Question: which of 10 crystals that contain oxygen has a mean nearest-neighbour distance of 1.6152 Å, within 0.0100 Å? The mean nearest-neighbour distance is calculated with r2SCAN in VASP 6.6.1, one candidate at a time.

For every candidate, the mean atomic mass is already known. It is listed below.

| candidate | mean atomic mass (u) |
|---|---|
| CaTaO3 (cubic perovskite) | 53.80 |
| SiO2 (I-4m2) | 20.03 |
| LuYAl2O6 (P2_1/c) | 41.38 |
| ScTaO4 (P-4m2) | 48.32 |
| CrW2MoO12 (I4/mmm) | 44.23 |
| Zn3Cu2O5 (Imm2) | 40.32 |
| Ag4OF (P2/m) | 77.75 |
| GeTe2O6 (P2_1/c) | 47.09 |
| ScInO3 (R32) | 41.55 |
| Sr2CdWO6 (Imm2) | 56.75 |

In earlier data on crystals that contain oxygen, candidates whose mean atomic mass is higher mostly also have a mean nearest-neighbour distance that is larger. The next pick relies on this.

1. Run 1 is GeTe2O6. Its mean nearest-neighbour distance comes out as 1.8838 Å.
2. Too high, so the search moves to a lower mean atomic mass. SiO2 has 20.03 u and gives 1.6137 Å.

This is the one that was looked for, with the target of 1.6152 Å met.